### The elastic constant C44 of crystals of space group P-6m2 and how to select by it

Which of 8 crystals of space group P-6m2 has an elastic constant C44 of 9.0 GPa, to within 0.6 GPa? We calculate the elastic constant C44 for one candidate at a time, using r2SCAN+rVV10 in VASP 6.6.1. The table below lists, for each candidate, the mean nearest-neighbour distance obtained in earlier calculations.

<table>
<tr><th>candidate</th><th>mean nearest-neighbour distance (Å)</th></tr>
<tr><td>GaP</td><td>2.2454</td></tr>
<tr><td>SiPbC2</td><td>1.9944</td></tr>
<tr><td>WMoTe2S2</td><td>2.5745</td></tr>
<tr><td>BAs</td><td>1.9440</td></tr>
<tr><td>Ag3Pd</td><td>2.8288</td></tr>
<tr><td>W3MoSe8</td><td>2.5335</td></tr>
<tr><td>W3MoS8</td><td>2.4075</td></tr>
<tr><td>W3MoTe8</td><td>2.7258</td></tr>
</table>

Earlier results for crystals of space group P-6m2 show that those with a larger mean nearest-neighbour distance mostly have a higher elastic constant C44, and we use this to guide the choice among the candidates. The first candidate is W3MoS8, and its elastic constant C44 comes out as 16.1 GPa. We are above the target and therefore move to a smaller mean nearest-neighbour distance. For SiPbC2, at 1.9944 Å, we find 4.5 GPa. If the last two results are joined by a straight line, the target falls at a mean nearest-neighbour distance of about 2.1547 Å. The remaining candidate closest to this is GaP, with 2.2454 Å, and we find 9.0 GPa. The result meets the condition, so this is the crystal sought, found after three runs.